I want to find the biaxial strain in the (001) plane at which the density of Ba2CaMoO6 (Fm-3m) reaches 5.683 g/cm³, within 0.020 g/cm³, using PBE calculations in VASP 6.6.1. The settings open to me are -3, -1.5, 0, +1.5 and +3 %, and nothing else.

Run 1 at +3 %: 5.325 g/cm³. The current value is too low, and stretching a crystal usually lowers its density. That points me to 0 %, which came out at 5.567 g/cm³. The linear estimate from the last two runs is about −1.4 %. I used −1.5 %, the closest setting, and got 5.689 g/cm³. Good enough: the result is within tolerance, and I made three runs in total.

I list every run so far below, in the order in which it was made.

```
strain (%)  density (g/cm³)
3                     5.325
0                     5.567
−1.5                  5.689
```